Goal: an effective electron mass of 0.36 mₑ, within 0.01 mₑ, among 11 crystals that contain gallium. Candidates are calculated singly with r2SCAN+D3(BJ) in GPAW. The geometries are those obtained by relaxing each crystal with PBE+D3(BJ).

Table: minimum direct gap for each candidate, taken from earlier calculations.

```
candidate           minimum direct gap (eV)
GaInSe2 (C2/m)                         1.16
AlGa3B2N6 (P-6m2)                      1.91
Ga4In4Se5S3 (P3m1)                     0.98
Ga2TeSe (P-6m2)                        0.56
Ga6In2Se5S3 (P3m1)                     1.20
Ga7InSe8 (P3m1)                        1.08
GaInSe2 (Pm)                           0.85
GaIn3Se4 (Pm)                          0.70
GaB5P2N4 (Amm2)                        1.23
GaTe (P-6m2)                           0.91
GaIn3Se3S (P3m1)                       0.80
```

The choice of candidate rests on a trend from earlier results for crystals that contain gallium. Those with a larger minimum direct gap mostly show a larger effective electron mass. Starting with GaB5P2N4, the effective electron mass comes out as 0.28 mₑ. The value falls short of the target. A crystal with a larger minimum direct gap is next, AlGa3B2N6 with 1.91 eV, and it gives 0.36 mₑ. The match is within the tolerance, so the search over crystals is complete.